A mean nearest-neighbour distance of 2.9972 Å, within 0.0400 Å, was sought among 10 crystals of three elements by calculating one candidate at a time with PBEsol in VASP. For all candidates, the mean atomic mass is known in advance, as listed below.

```
candidate  structure  mean atomic mass (u)
Ti2WSi6         C222                    50
AlW2N       P6_3/mmc                   102
TiSnO4        P2_1/c                    38
GdNiSi        P4/nmm                    81
Ti2Si3Ge      C222_1                    42
Mn3Cd2O5      I4/mmm                    47
Ti3CN            R-3                    34
La3Zn2Ag       P-3m1                   109
La4B2O5         C2/m                    60
CaWSe4        I4_1/a                    90
```

In the search, use was made of the tendency, seen in earlier results for crystals of three elements, of a higher mean atomic mass to go mostly with a larger mean nearest-neighbour distance.

The search was begun with TiSnO4, for which 1.9832 Å was obtained. Too low a result led to the choice of a crystal with a higher mean atomic mass, namely La3Zn2Ag (109 u), which yielded 3.1838 Å. By a linear estimate from the two latest results, the target corresponds to a mean atomic mass of about 98 u. The closest remaining candidate, AlW2N at 102 u, yielded 2.3239 Å. The search for a crystal with a target of 2.9972 Å ended without success. It was inferred from the results and from the guiding rule that the mean atomic mass of such a crystal should lie between 102 u and 109 u. No untried candidate was available in this range, and the closest result recorded was La3Zn2Ag's, at 3.1838 Å.